A search through films with (11-20) faces for a wanted value of ionisation energy

Which of 15 films with (11-20) faces has an ionisation energy of 8.227 eV, within 0.100 eV? The ionisation energy is calculated with PBE0@PBE in GPAW, one candidate at a time. These calculations start from structures that had already been relaxed with PBE.

From earlier calculations we already know the band gap of every candidate. These values are collected in the following table.

| candidate | crystal structure | film | band gap (eV) |
|---|---|---|---|
| Al2InSb3(11-20) | P3m1 | 4.5 Å | 2.58 |
| GaInP2(11-20) | R3m | 6.1 Å | 1.88 |
| AlBN2(11-20) | P3m1 | 7.1 Å | 4.02 |
| ZnCdTe2(11-20) | R3m | 6.8 Å | 2.99 |
| LiTaO3(11-20) | R3c | 10.4 Å | 5.97 |
| Si3Ge(11-20) | P3m1 | 15.6 Å, H-capped | 2.10 |
| Tl3ICl2(11-20) | P-6m2 | 9.2 Å | 4.05 |
| ZnCd3Te2Se2(11-20) | P3m1 | 11.1 Å | 2.58 |
| GaP(11-20) | R-3m | 5.8 Å | 1.37 |
| InAlN2(11-20) | P3m1 | 10.0 Å | 2.63 |
| GaAlN2(11-20) | P3m1 | 9.5 Å | 4.20 |
| ZnSiN2(11-20) | R3m | 9.2 Å | 3.18 |
| La2SO2(11-20) | P-3m1 | 6.1 Å | 4.09 |
| K2Sn2SbAs(11-20) | P3m1 | 4.3 Å | 1.86 |
| Li2NbBiO6(11-20) | R-3 | 7.9 Å | 3.09 |

Earlier calculations on films with (11-20) faces show that the ionisation energy mostly increases with the band gap. This rule, which we apply only to films with (11-20) faces, guides the choice.

Our first choice is K2Sn2SbAs(11-20), which gives 3.805 eV. Since the value is too low, we look for a larger band gap. LiTaO3(11-20), at 5.97 eV, gives 8.243 eV. This is the crystal we were looking for, so the search ends after two runs.